**Volume per atom of AlNi (CsCl type) as a function of isotropic strain**

For AlNi (CsCl type), the isotropic strain is varied until the volume per atom is within 0.1 Å³ of 13.6 Å³. All runs use PBE in the unnamed plane-wave code. No runs are provided outside the set -1.48, -0.59, 0 and +3.92 %.

Run 1: −1.48 %, result 11.6 Å³. −0.59 % is chosen next. The value so far is too low, and a stretched lattice has more volume per atom. The run with −0.59 % gives 11.9 Å³. A linear estimate based on the last two runs gives +4.45 %. The closest available setting is +3.92 %. It yields 13.6 Å³. The result matches 13.6 Å³ within the tolerance. The search ends after three runs.